## A search over the strain along [100] under uniaxial stress for a target mean nearest-neighbour distance of HfGeO4 (I4_1/a)

I ask at which strain along [100] under uniaxial stress the mean nearest-neighbour distance of HfGeO4 (I4_1/a) reaches 1.8265 Å, within 0.0005 Å, and answer this with r2SCAN calculations in the unnamed code. Only the settings -1.2, 0, +1.2 and +2.4 % could be computed, so the answer has to be chosen from among them.

A first calculation at 0 % results in 1.8306 Å. At this point my result was too high. It is known that stretching a crystal usually moves its atoms apart, so the next setting I chose was −1.2 %, and it yielded 1.8264 Å.

This is close enough to 1.8265 Å to meet the tolerance, and I stopped there. Interpolated between the runs, the exact value of 1.8265 Å lies at about −1.17 %.